We want the minimum direct gap of InP (zinc blende) at 0.39 eV, within 0.02 eV, and need the biaxial strain in the (001) plane that gets us there. Method: WC, program: PySCF. Structures come from an earlier relaxation with PBEsol. The available settings are limited to -1, 0, +1 and +2 %, and the answer must be sought among these.

Starting point 0 %, result 0.55 eV. Too high so far. To see which direction helps, a second run at -1 %: 0.56 eV. Wrong direction. We switched to +1 % on the other side and got 0.43 eV. From a straight line through the two latest results, the target should be near +1.6 %. At +2 %, the closest option, the result is 0.32 eV. This search ends without a match. The target, 0.39 eV, lies between the results of the neighbouring settings +1 % and +2 %, and neither is close enough. +1 % comes nearest, giving 0.43 eV. A linear estimate puts 0.39 eV at roughly +1.4 %.